The aim here is to find the pressure that gives B2AsN (P-4m2) a density of 5.01 g/cm³, within 0.01 g/cm³. I ran the calculations with revTPSS in VASP. The settings are limited to 0, 3, 6 and 9 GPa, so any run has to use one of them.

I started at 0 GPa, which gave 4.81 g/cm³. At this point the result was too low. It is known that pressure raises the density, and that told me which side to search on. The next setting was 6 GPa, with a result of 4.95 g/cm³. A straight line through the last two runs reaches the target at about 8.6 GPa. The nearest setting available is 9 GPa, and it gave 5.01 g/cm³. Since this lies within the tolerance, no further runs were needed. The search took three runs in total.